# Finding a crystal with a target defect formation energy among sulfur vacancies in crystals that contain sulfur

We search 13 sulfur vacancies in crystals that contain sulfur for a defect formation energy of 2.092 eV, within 0.070 eV, and calculate the defect formation energy for one candidate at a time with PBE+D3(BJ) in the unnamed plane-wave code. The table below lists the maximum shift of a host atom for each candidate, taken from earlier calculations.

| candidate | crystal structure | defect | max. shift of a host atom (Å) |
|---|---|---|---|
| TaWS4 | Cm | S vacancy (site 1 of 4), cell of 35 atoms | 0.075 |
| Pt3Se4S2 | P3m1 | S vacancy (site 1 of 2), cell of 35 atoms | 0.181 |
| Ga3InSe2S2 | P3m1 | S vacancy (next to 3 Ga), cell of 31 atoms | 0.128 |
| TaMo3Se2S6 | Pm | S vacancy (site 5 of 6), cell of 23 atoms | 0.062 |
| WSeS | P3m1 | S vacancy (site 4 of 4), cell of 35 atoms | 0.042 |
| WMoTe2S2 | P-6m2 | S vacancy, cell of 23 atoms | 0.040 |
| ZrHf2Nb2S10 | Cm | S vacancy (site 4 of 10), cell of 29 atoms | 0.341 |
| MoS2 | P6_3/mmc | S vacancy, +0.75% biaxial strain in the (0001) plane, cell of 23 atoms | 0.038 |
| VWMo2S8 | Imm2 | S vacancy (site 2 of 4), cell of 23 atoms | 0.163 |
| VMoS4 | P-6m2 | S vacancy (next to 3 V), cell of 23 atoms | 0.521 |
| WMo3SeS7 | P3m1 | S vacancy (site 2 of 7), cell of 47 atoms | 0.050 |
| WS2 | R3m | S vacancy (site 2 of 2), cell of 35 atoms | 0.086 |
| HfSn3S8 | Cm | S vacancy (site 8 of 8), cell of 23 atoms | 0.585 |

Earlier results for sulfur vacancies in crystals that contain sulfur show that those with a larger maximum shift of a host atom mostly have a lower defect formation energy. I use this to guide the choice. We start with the S vacancy in WMo3SeS7, whose defect formation energy comes out at 3.534 eV. This is above the target, so we pick a crystal with a larger maximum shift of a host atom next: the S vacancy in ZrHf2Nb2S10, with a maximum shift of a host atom of 0.341 Å. It gives 2.786 eV. With the result above the target, we turn to a larger maximum shift of a host atom. The candidate the S vacancy in VMoS4 has a maximum shift of a host atom of 0.521 Å and gives 2.048 eV. The result falls within the tolerance, so this is the crystal the search is after.